Finding the biaxial strain in the (001) plane that gives Sc2Se3 (Pnma) the wanted minimum optical phonon frequency

The goal is a minimum optical phonon frequency of 56.5 cm⁻¹, within 0.9 cm⁻¹, for Sc2Se3 (Pnma). The setting to adjust is the biaxial strain in the (001) plane, and each run uses r2SCAN in the unnamed code. Runs can only be set up at the following settings: 0, +1.5, +3 and +4.5 %.

At 0 %, the first run gives 59.1 cm⁻¹.
Since the starting setting was an extreme one and its result came out too high, the search can only move in one direction. Trying +3 % gives 50.9 cm⁻¹.
Drawing a straight line through the last two results gives an estimate of about +1.0 %. We run at +1.5 %, the nearest available setting, and get 56.8 cm⁻¹.
This result lies within the tolerance, and the search ends here.